## Which of the crystals of space group P2/c meets a formation energy target

Target formation energy -2.104 eV/atom, tolerance 0.100 eV/atom, among 11 crystals of space group P2/c. Calculations one candidate at a time, r2SCAN in the unnamed code.

Mean nearest-neighbour distance of each candidate, from earlier calculations:

| candidate | mean nearest-neighbour distance (Å) |
|---|---|
| TaBiO4 | 2.01 |
| TaGaO4 | 1.93 |
| NiWSe4 | 2.42 |
| NbMoAs4 | 2.57 |
| ZrTiO4 | 1.95 |
| MnWO4 | 1.88 |
| NbTlO4 | 1.96 |
| Al3Ag | 2.80 |
| CaCuAuSn2 | 2.74 |
| TiSiGe | 2.55 |
| Mg2ZnSn2 | 2.75 |

For crystals of space group P2/c, mean nearest-neighbour distance and formation energy have mostly risen together in earlier results: a larger mean nearest-neighbour distance, a higher formation energy. Candidates are picked accordingly.

1. Run 1: Mg2ZnSn2. Result 0.060 eV/atom.
2. A smaller mean nearest-neighbour distance should lower the result. Candidate NbTlO4 (1.96 Å) gives -2.040 eV/atom.

This crystal is the one sought. Search complete.